# Y2Si2O7 (C2/m): setting the lattice parameter c through the choice of share of Y replaced by Sc

To find the share of Y replaced by Sc at which Y2Si2O7 (C2/m) has a lattice parameter c of 4.6886 Å (within 0.0010 Å), I ran a series of HSEsol calculations in the unnamed plane-wave code. Runs are possible at 0, 10, 16.67 and 25 % and at no other settings.

At 10 %, the calculation gives 4.6968 Å.
That is too high, and a single run does not show which way to go, so the next run was at 16.67 %. It gave 4.6890 Å.
This lies within the tolerance, so the search ends here.